Goal: find which of 12 crystals that contain selenium has a Debye temperature of 203.4 K, within 7.0 K. We calculate the Debye temperature one candidate at a time with PET-OMat-S in UPET.

Each candidate comes with a known mean atomic mass, as follows:

| candidate | mean atomic mass (u) |
|---|---|
| PtSn3Se7S (Cm) | 94.7 |
| Mg3Te2Se (Immm) | 67.8 |
| NaSbSeS (R3m) | 63.9 |
| MgZnCd2Se4 (Cm) | 78.8 |
| PtSn3Se4S4 (C2/m) | 82.9 |
| LiPSe2 (P4/mmm) | 49.0 |
| TlSe (I4/mcm) | 141.7 |
| CuAgHgGeSe4 (Aem2) | 95.1 |
| LiTl2Bi3Se6 (C2/m) | 126.4 |
| Sn4Te2SeS (P2/m) | 105.1 |
| Ti6SeS5 (P-6m2) | 43.9 |
| Hg8Te3Se4S (P3m1) | 146.0 |

Earlier results for crystals that contain selenium show that those with a higher mean atomic mass mostly have a lower Debye temperature. This guides the choice of candidates.

We begin the search at Ti6SeS5, which yields 596.8 K.

That is too high, so we move to a crystal with a higher mean atomic mass: Hg8Te3Se4S, at 146.0 u. It gives 138.9 K.

We fit a straight line to the last two results and find a mean atomic mass of about 131.6 u. Among the rest, LiTl2Bi3Se6 (126.4 u) is nearest. It gives 159.9 K.

Linear estimate: a mean atomic mass of about 85.8 u. Nearest remaining candidate: PtSn3Se4S4 (82.9 u). Result: 232.0 K.

A straight line through the last two results puts the target at a mean atomic mass of about 100.2 u. Of the candidates left, Sn4Te2SeS comes nearest (105.1 u) and gives 207.8 K.

This crystal fits 203.4 K, so the search closes after five runs.